Can one of 12 crystals of space group Pm-3m that contain arsenic reach a density of 6.5 g/cm³? A match within 0.2 g/cm³ counts. We test candidates one after another with PBE, run in VASP. One property is known from the start: the mean atomic mass. The table lists it for every candidate.

\begin{tabular}{lr}
\hline
candidate & mean atomic mass (u) \\
\hline
GaAl3As4 & 56 \\
La3ScAs4 & 95 \\
Si3As2 & 47 \\
MgIr3As & 135 \\
As4S & 66 \\
Ga4AsN3 & 49 \\
Mg3As2 & 45 \\
Si6As & 35 \\
Nb3As2 & 86 \\
Hf2As3 & 116 \\
ScAl3As4 & 53 \\
Be3BiAs & 62 \\
\hline
\end{tabular}

Earlier results for crystals of space group Pm-3m that contain arsenic show a pattern. Those with a higher mean atomic mass mostly have a higher density. This guides the choice of the next candidate.

First up is As4S, with a density of 4.9 g/cm³. Too low. Nb3As2 has a higher mean atomic mass, namely 86 u, so it comes next. It gives 6.6 g/cm³. That is close enough to 6.5 g/cm³. The search among the crystals ends here.